Using MACE 0.3.16 with MACE-MPA-0+D3(BJ), we look for the pressure at which the lattice parameter c of ScNbO4 (P-4m2) comes to 5.174 Å, to within 0.007 Å. Sampling is restricted to 0, 3, 6 and 12 GPa, with nothing in between.

Starting at 3 GPa yields 5.133 Å. Next is 0 GPa, chosen because pressure usually shortens the lattice parameters and the value so far is too low. It gives 5.176 Å. The target of 5.174 Å is met within the tolerance, and the search is complete after two runs. Exactly 5.174 Å would correspond, by interpolation, to about 0.14 GPa.